## Finding the thickness of a film with (11-20) faces that gives NbVC2 (P-6m2) a chosen mean nearest-neighbour distance

This search uses PET-OMat-S in UPET 0.3.1 to find the thickness of a film with (11-20) faces at which NbVC2 (P-6m2) reaches a mean nearest-neighbour distance of 1.9797 Å within 0.0050 Å. The calculations can only be run at the following settings: 4.5, 6.1, 7.6 and 9.1 Å.

To start, we try 4.5 Å, which gives 1.8787 Å. We started at the edge of the range of settings. That result was too low, which left only the settings on one side as candidates. Of these, 6.1 Å came next, with a result of 1.9162 Å.

Since the last step helped but did not reach the target, we take 7.6 Å, further along, and get 1.9510 Å. That was a step the right way, yet too small. The next run is further on, at 9.1 Å, and it yields 1.9808 Å. This result meets the target within the tolerance, so we stopped the search at this point.